The question is at which biaxial strain in the (0001) plane the effective electron mass of SiO2 (P3_221) reaches 3.197 mₑ, within 0.090 mₑ. Calculations with PBE in CP2K answer it. Each crystal structure was first relaxed with PBEsol. The present values were calculated afterwards. Runs are possible only at the following settings: 0, +1.2, +2.4 and +3.6 %.

The search starts at +1.2 %. The result is 1.759 mₑ.
The value falls short of the target. One result does not fix the direction. A second run at +3.6 % yields 3.209 mₑ.
This matches the target of 3.197 mₑ closely enough. The search ends.